Here the task is to find the biaxial strain in the (0001) plane that brings the mean nearest-neighbour distance of Sc3AlIn2N6 (P3m1) to 2.2097 Å, with a tolerance of 0.0010 Å. The runs are done with PBEsol in VASP 6.6.1. I can only run the calculation at -0.75, 0, +0.75 and +1.5 %, so I will restrict the search to these settings.

My first calculation is at +0.75 %. It gives 2.2260 Å.

So far the result is too high, and I know that stretching a crystal usually moves its atoms apart. That points me to −0.75 %. It gives 2.2091 Å.

That is within the tolerance, so I stop here.

Interpolating between the runs, I would expect exactly 2.2097 Å at about −0.697 %.